Which of the crystals of space group P3m1 reaches a target Debye temperature

The target is a Debye temperature of 427.8 K, with a tolerance of 20.0 K. We compute candidates from 12 crystals of space group P3m1 one after the other, using PET-MAD-S 1.6 in UPET 0.3.1.

The following table gives the volume per atom of the candidates, as obtained in earlier calculations.

\begin{tabular}{lr}
\hline
candidate & volume per atom (Å³) \\
\hline
MgCd7Se2S6 & 25.8 \\
Zn3Hg3Te4Se2 & 29.9 \\
InCuPdBi & 20.5 \\
TiTa2Nb3N6 & 10.7 \\
GaBN2 & 8.6 \\
AlCuAg & 14.8 \\
CsRbHfF6 & 18.3 \\
Y2MgAg2Sn & 23.8 \\
TaVSi & 15.6 \\
MgCu5Se3S3 & 19.5 \\
GaIn2SbAs2 & 28.6 \\
MgHgTeSe & 31.5 \\
\hline
\end{tabular}

Among crystals of space group P3m1, a larger volume per atom has mostly gone together with a lower Debye temperature in earlier results, and the search makes use of this. For GaBN2, the first candidate, we obtain a Debye temperature of 808.6 K. Since the result is too high, we go to a larger volume per atom: InCuPdBi, at 20.5 Å³, gives 178.3 K. A straight line through the last two results puts the target at a volume per atom of about 15.8 Å³. Among the remaining candidates TaVSi comes nearest (15.6 Å³), and it gives 260.5 K. This is too low, so we take a crystal with a smaller volume per atom next: TiTa2Nb3N6, whose volume per atom is 10.7 Å³. It gives 694.1 K. From a linear estimate through the last two points, the target lies at a volume per atom of about 13.7 Å³. AlCuAg, at 14.8 Å³, comes closest and returns 294.6 K. After five runs, we stop the search. Judging from the results and the rule that guides the search, the wanted crystal has a volume per atom between 10.7 Å³ and 14.8 Å³. No remaining candidate has a volume per atom in this interval. Of the computed crystals, AlCuAg comes closest, with 294.6 K.